### Finding the biaxial strain in the (001) plane at which TiVCo2Si2 (P2_1/m) reaches a target strain normal to the plane

We want the biaxial strain in the (001) plane at which TiVCo2Si2 (P2_1/m) has a strain normal to the plane of -1.492 %. A tolerance of 0.200 % is allowed. The runs use LDA in VASP. Only -2, -1, +1 and +2 % can be used as settings.

The search begins at +1 %, where the value is -0.762 %.
The value so far is too high. Since a crystal that is stretched in a plane usually gets thinner across it, the next setting is +2 %. It gives -1.498 %.
That is close enough to -1.492 %. We stop here.
For exactly -1.492 %, interpolation gives a setting of about +1.99 %.